A target minimum direct gap of 3.05 eV for Al2GaInO6 (R3), within 0.01 eV, is approached by varying the strain along [0001] under uniaxial stress, with each run computed using PBEsol in Quantum ESPRESSO 7.5. Runs could be performed at -2.4, -1.2, 0, +1.2 and +2.4 % only.

At 0 %, a value of 3.09 eV is obtained. The result is too high. Since a single run does not indicate which direction to take, a further calculation at −2.4 % is made, yielding 3.14 eV. From a straight line through the two most recent results, the target is expected at about +1.9 %. At +2.4 %, the nearest available setting, 3.00 eV is obtained. A straight line through the last two runs reaches the target at about +0.7 %. The nearest available setting, +1.2 %, gives 3.05 eV. The target of 3.05 eV is thus met within the tolerance, and no further runs were required.